### Setting the volume per atom of HfWS5 (I4mm) through the pressure

Here is the question. At which pressure does the volume per atom of HfWS5 (I4mm) reach 31.349 Å³, within 0.100 Å³? We answer it with PET-OMAD-S calculations in UPET. There are runs at 0, 1, 2 and 3 GPa. Those are the only settings we can use.

At 0 GPa, the first run gives 33.876 Å³. Right now we are too high. From physics, pressure lowers the volume per atom. So the next run should use 2 GPa. That run gives 32.300 Å³.

The last two runs define a straight line. That line reaches the target around 3.2 GPa. So we go to 3 GPa, which gives 31.354 Å³. This is close enough to 31.349 Å³. We are done, after three runs.